Calculations with PBEsol in VASP 6.6.1 were made, one candidate at a time, to find which of 17 crystals of four elements had a formation energy of -2.5288 eV/atom within 0.1000 eV/atom. Values of the mean nearest-neighbour distance from earlier calculations are given below for all candidates.

```
candidate,structure,mean nearest-neighbour distance (Å)
FeCoNi4Pt6,I4/mmm,2.6111
CaLa2NbO6,P2_1/c,2.1299
Ga2In5Ag3Au2,Cm,2.7356
Na6WPbO8,P2,2.1155
MgPbTeSe,R3m,2.9091
Sr2CaTa3O9,P4/mmm,2.1675
TaSi2BiO8,I-4m2,1.7382
Ca2ZrHfO6,P4/mmm,2.2035
Zn2Ga3InTe8,C2,2.6490
NaLi2CuS2,P-6m2,2.5533
W4MoAs4C,P3m1,2.4543
BaZr2PbO6,Pmm2,2.1835
Na2Co3P2Cl2,C2/c,2.3671
Na2LiY3S6,C2/m,2.7364
Ba2TaFeO6,P4/mmm,2.1327
Mg2SiGeO6,Cc,1.7520
Pt2WSnS8,C2/m,2.4068
```

Earlier results for crystals of four elements showed that those with a larger mean nearest-neighbour distance mostly had a higher formation energy. This guided the choice of candidates.

First, Zn2Ga3InTe8 was calculated: -0.3219 eV/atom. This was too high, so a crystal with a smaller mean nearest-neighbour distance came next: Na6WPbO8, whose mean nearest-neighbour distance was 2.1155 Å. It gave -1.7597 eV/atom. A linear estimate from the last two results pointed to a mean nearest-neighbour distance of about 1.8301 Å. The nearest remaining candidate was Mg2SiGeO6 (1.7520 Å), which gave -2.5774 eV/atom. This crystal met the target within the tolerance, so the search ended here.